At which biaxial strain in the (0001) plane does the mean nearest-neighbour distance of SnSeS (P-3m1) reach 2.6581 Å, within 0.0008 Å? I ran PBE+D3(BJ) calculations in the unnamed code to find out. The settings we could run are 0, +0.5, +1 and +1.5 %. Nothing in between was computed.

Starting point +0.5 %, result 2.6470 Å. The value so far is too low. Since stretching a crystal usually moves its atoms apart, the next run goes to +1.5 %, which gives 2.6577 Å. That meets the target of 2.6581 Å within the tolerance. The search is finished.